Screening crystals of three elements for a chosen effective hole mass

The task: among 12 crystals of three elements, find one with an effective hole mass of 0.69 mₑ, give or take 0.08 mₑ. Each candidate is calculated separately with LAK, using VASP 6.6.1. Keep in mind that the geometries come from an earlier relaxation with r2SCAN+D3(BJ).

We start from the band gap of the candidates, which earlier calculations provide:

```
candidate         band gap (eV)
CaPbF4 (P4/nmm)             4.5
Sb2Te2Se (P-1)              0.3
Sn2Se3S (P2_1/m)            1.3
W2TeSe3 (C2/m)              1.0
GaInSe2 (R3m)               1.3
ZnSn3O4 (Pmm2)              0.6
SnSeS (P6_3mc)              1.3
ZrHf4Se10 (C2/m)            0.9
ZrSn3Se8 (P-3m1)            0.7
Hf2TiS6 (C2/m)              0.9
SrPbF4 (P4/nmm)             4.6
Sn3Se4S2 (P3m1)             1.2
```

Among crystals of three elements, a larger band gap has mostly gone with a larger effective hole mass in earlier results, which tells us where to look.

First up is ZnSn3O4, with a result of 0.51 mₑ. Since the result is too low, ZrHf4Se10 comes next. Its band gap of 0.9 eV is larger. The calculation gives 0.56 mₑ. This is too low, so a crystal with a larger band gap is chosen next: Sn3Se4S2, with a band gap of 1.2 eV. It gives 0.66 mₑ. So this crystal is the one we were looking for.